9 crystals of space group P-62m are candidates. Target volume per atom: 28.0 Å³, within 0.6 Å³. Each is calculated in turn with PBE+U in VASP.

Each candidate with its known mean atomic mass:

```
candidate,mean atomic mass (u)
Ba3Cr3B2O12,39.1
Ba3V3C2O12,39.0
K3V3B2O12,24.2
Gd5CuBi3,164.1
SrEuP2,75.4
Ba3V3B2O12,38.9
Gd3Rh9Si2Sn3,106.5
Ca5Mn4O12,29.1
Sr3V3B2O12,31.5
```

In earlier results for crystals of space group P-62m, the volume per atom is mostly larger when the mean atomic mass is higher. This is used to pick candidates. Beginning with Ba3V3C2O12, the result is 13.6 Å³. That is too low, so the next candidate has a higher mean atomic mass: Gd5CuBi3, with 164.1 u. It gives 28.1 Å³. This crystal lies within tolerance of the target, and the search is complete.